# Picking a crystal from the crystals that contain oxygen by its minimum direct gap

Target: a minimum direct gap of 2.55 eV, within 0.10 eV, among 12 crystals that contain oxygen. Calculations are PBE0@PBE in GPAW, one candidate per run. Before these runs, the structures were relaxed with PBEsol. Candidates with their mean atomic mass, known in advance:

| candidate | structure | mean atomic mass (u) |
|---|---|---|
| Pb2O3 | Cmcm | 92.5 |
| Zn3Sb2O8 | P2_1/c | 43.7 |
| TaNbO5 | Pmm2 | 50.6 |
| NbPb2SbO6 | Amm2 | 72.5 |
| CsLiNb2O6 | R32 | 42.2 |
| K2TaNbO6 | Pm | 44.8 |
| LiNbO3 | Amm2 | 29.6 |
| Mg2GeSnO6 | R3 | 33.6 |
| HfSiGe2O8 | Pm | 40.0 |
| GeTe2O6 | P2_1/c | 47.1 |
| Ta2O5 | Cmmm | 63.1 |
| Al3InO6 | Pc | 29.2 |

From what I have seen before for crystals that contain oxygen, the minimum direct gap tends to fall as the mean atomic mass rises. I pick candidates on that basis. Candidate 1 is Ta2O5. Result: 5.20 eV. Too high. I moved to Pb2O3, whose mean atomic mass is higher (92.5 u), and got 2.54 eV. Close enough to 2.55 eV. This is the one.